At which isotropic strain does the shortest interatomic distance of W2C (P-3m1) reach 2.107 Å, within 0.004 Å? We answer this with calculations using r2SCAN+rVV10 in the unnamed plane-wave code. The calculations can be done only at -2.07, -1.6, -0.69, 0, +1.04, +1.82, +1.88, +2.88, +4.03 and +5.35 %.

We start at +1.04 %. The result is 2.134 Å. So far the result is too high. Since stretching the lattice lengthens the bonds, we move to 0 %. The result is 2.117 Å. A linear estimate from the last two runs points to about -0.612 %. We take the nearest setting, -0.69 %. The result is 2.106 Å. The tolerance is met. The search took three runs in total.